Here 11 crystals that contain magnesium are screened for a minimum direct gap of 4.5 eV, with a tolerance of 0.1 eV, by calculating one candidate after the other with HSE06 in VASP. These calculations start from structures that had already been relaxed with r2SCAN.

The mean atomic mass, known beforehand for all candidates, is given in the table below.

| candidate | structure | mean atomic mass (u) |
|---|---|---|
| Li2MgGeSe4 | I-42m | 53 |
| MgCdSe2 | I-42d | 74 |
| MgGeSnS3 | P3m1 | 52 |
| MgH2 | Pnma | 9 |
| MgZn2O3 | P-3m1 | 34 |
| MgZn2CdS4 | Cm | 49 |
| BaMg2AsP | P4mm | 58 |
| CaMgS2 | P4/mmm | 32 |
| Mg3Hg2Te5 | I-4m2 | 111 |
| Mg2Zn5O7 | R3m | 35 |
| Y2MgO4 | I4/mmm | 38 |

In earlier results for crystals that contain magnesium, those with a higher mean atomic mass have mostly had a smaller minimum direct gap, and this guides the choice here.

For the first candidate, CaMgS2, the calculated minimum direct gap is 3.2 eV. That is too low, so the next candidate should have a mean atomic mass that is lower: MgH2, with 9 u. It gives 4.5 eV. That matches the target of 4.5 eV, and the search ends after two runs.